# Dependence of the density of Mo2Te3S (Imm2) on biaxial strain in the (010) plane

The biaxial strain in the (010) plane required for the density of Mo2Te3S (Imm2) to reach 6.969 g/cm³, within a tolerance of 0.010 g/cm³, is located by a series of r2SCAN+rVV10 runs in VASP. No settings other than -1, -0.5, 0, +0.5 and +1 % were available for the calculations.

At −0.5 %, a value of 7.021 g/cm³ is obtained. The current value was too high. Given that stretching a crystal usually lowers its density, a run at +0.5 % was carried out, and 6.920 g/cm³ was found. A linear estimate from the last two runs places the target near +0.01 %, so the closest available setting, 0 %, is used next and yields 6.970 g/cm³. With this value, the target of 6.969 g/cm³ is reached within the tolerance after three runs, and the search was stopped.